# Selection of a crystal by formation energy among crystals that contain arsenic

The task is to find which of 11 crystals that contain arsenic has a formation energy of -0.359 eV/atom, within 0.020 eV/atom. The formation energy is calculated for one candidate at a time with PBEsol in Quantum ESPRESSO. For all candidates the mean atomic mass is available in advance:

| candidate | mean atomic mass (u) |
|---|---|
| Al4AsP3 (Cm) | 34.5 |
| AlIn2AsN2 (P3m1) | 59.9 |
| In3SbAsP (Cm) | 95.4 |
| Ga7As6P (R3m) | 69.2 |
| Sn6BiAs (R3m) | 124.5 |
| Al6GaSbAs6 (Cm) | 57.4 |
| Ga2In2AsN3 (R3m) | 60.8 |
| MnFeAs (P4/nmm) | 61.9 |
| In7As2N5 (R3m) | 73.1 |
| Na2NbAsO6 (R32) | 31.0 |
| Ge2As2O (Cmc2_1) | 62.2 |

Earlier results for crystals that contain arsenic show that those with a higher mean atomic mass mostly have a higher formation energy. This guides the choice of candidates.

For Ga7As6P, the first candidate, the calculated formation energy is -0.321 eV/atom. Too high. Moving to a lower mean atomic mass, the next run is Ge2As2O (mean atomic mass 62.2 u), with a result of -0.368 eV/atom. With this result the target of -0.359 eV/atom is met. This is the crystal sought.